### Search over pressure for the density of ScPb2PS6 (Fm-3m)

Target for ScPb2PS6 (Fm-3m): density of 5.79 g/cm³, tolerance 0.03 g/cm³. The setting varied is pressure. Calculations use MACE-MPA-0 in MACE 0.3.16. The available settings are 0, 2, 4 and 8 GPa, and no others can be run.

The starting run, at 0 GPa, yields 5.26 g/cm³. Current result: too low. Because pressure raises the density, 4 GPa is the setting to try next. The run gives 5.55 g/cm³. A straight line through the last two runs reaches the target near 7.3 GPa. Nearest available setting 8 GPa gives 5.80 g/cm³. That meets the target of 5.79 g/cm³ within tolerance. Search closed after three runs.